The target is a net spin moment per atom of 0.18 μB, within 0.03 μB. There are 10 crystals of space group C2/m to choose from. Candidates are calculated one by one, using PBE in Quantum ESPRESSO. Each candidate's density of states near the Fermi level comes from an earlier calculation. The table gathers these values.

| candidate | DOS within 0.2 eV of the Fermi level (states/eV per atom) |
|---|---|
| Sr2HfRuO6 | 0.3 |
| MnSb4 | 0.5 |
| Co3NiCu2 | 1.3 |
| Ni5Au2 | 1.7 |
| FeRuBi2O6 | 0.5 |
| Fe2CoNi4Pd | 0.8 |
| FeNi6 | 1.3 |
| Ca2HfRuO6 | 0.3 |
| MgCo2Sn2S2 | 0.5 |
| Cr2CuS4 | 0.5 |

Earlier results cover crystals of space group C2/m. In them, the net spin moment per atom is mostly larger where the density of states near the Fermi level is higher. This helps decide which candidate to try.

First comes Cr2CuS4. Its result is 0.35 μB. Too high. The next candidate needs a lower density of states near the Fermi level. That is Sr2HfRuO6, at 0.3 states/eV per atom. Its result is 0.20 μB. This crystal meets the target of 0.18 μB. The search is complete.